### Finding the strain along [110] under uniaxial stress that gives CeO2 (fluorite) the wanted transverse strain

We looked for the strain along [110] under uniaxial stress at which the transverse strain of CeO2 (fluorite) comes to -0.32 %, give or take 0.07 %. All runs were done with PBE in VASP 6.6.1. Keep in mind that results exist only at -2, -1, +1 and +2 %.

The search begins at -1 %, with a result of 0.36 %. The value so far is too high. Since a crystal that is stretched in one direction usually shrinks across it, the next setting to try is +2 %, which gives -0.67 %. From the last two runs, a linear estimate gives roughly +1.0 %. The next run is at +1 %, the nearest available, and gives -0.34 %. It is within the tolerance, so the search is done after three runs.